The question was at which pressure the density of CsI (CsCl type) reaches 4.983 g/cm³, within 0.080 g/cm³. We answered it with r2SCAN calculations in GPAW. The possible settings were 0, 2, 4 and 8 GPa, and runs were restricted to these.

We started at 0 GPa, which gave 4.394 g/cm³.

Because pressure raises the density and the last result was too low, the next setting followed directly: 4 GPa. Its run gave 5.353 g/cm³.

From a linear estimate through the last two runs, the target lay at about 2.5 GPa. We ran the nearest available setting, 2 GPa, and got 4.957 g/cm³.

That result met the target of 4.983 g/cm³, and no further runs were made.

For reference, all runs are given below in the order in which they were performed.

<table>
<tr><th>pressure (GPa)</th><th>density (g/cm³)</th></tr>
<tr><td>0</td><td>4.394</td></tr>
<tr><td>4</td><td>5.353</td></tr>
<tr><td>2</td><td>4.957</td></tr>
</table>